To find the biaxial strain in the (100) plane that brings the volume per atom of SiBr4 (P2_1/c) to 33.903 Å³, within a tolerance of 0.030 Å³, a sequence of PET-MAD-S 1.6+D3(BJ) calculations was run with UPET 0.3.1. In practice this question can only be addressed at 0, +0.5, +1 and +1.5 %, since these are the only settings at which runs are possible.

At 0 %, the initial calculation yields 33.222 Å³. The result so far was too low, and since stretching a crystal usually gives it more volume, the next run used +1 %, which gave 33.686 Å³. On a linear estimate the target lies at about +1.47 %, and at +1.5 %, the nearest setting available, one obtains 33.902 Å³. Since this meets the target of 33.903 Å³ within the tolerance, the search ended here, having required three runs in all.